Finding a wanted mean nearest-neighbour distance among crystals of space group Fm-3m

Which of 13 crystals of space group Fm-3m has a mean nearest-neighbour distance of 2.0218 Å, within 0.0700 Å? The mean nearest-neighbour distance is calculated one candidate at a time with SCAN in GPAW. The table below gives the known mean atomic mass for each candidate.

```
candidate   mean atomic mass (u)
Na3ScF6                    22.79
Cs2AgBiBr6                106.21
KLi3                       14.98
NaLi3                      10.95
Rb3Bi                     116.35
Cs2AgSbCl6                 70.81
Cs3Bi                     151.93
Rb3Sb                      94.54
Na3YF6                     27.19
Na3GaF6                    25.27
K3Bi                       81.57
LaH3                       35.48
Cs2SiF6                    45.32
```

Among crystals of space group Fm-3m, earlier results link a higher mean atomic mass to a larger mean nearest-neighbour distance in most cases. We use this to choose. Cs2AgBiBr6 is calculated first. The mean nearest-neighbour distance is 3.0444 Å. To bring the value down, a crystal with a lower mean atomic mass is chosen. This is Cs2SiF6 (45.32 u), which gives 2.0350 Å. This crystal is the one that was looked for.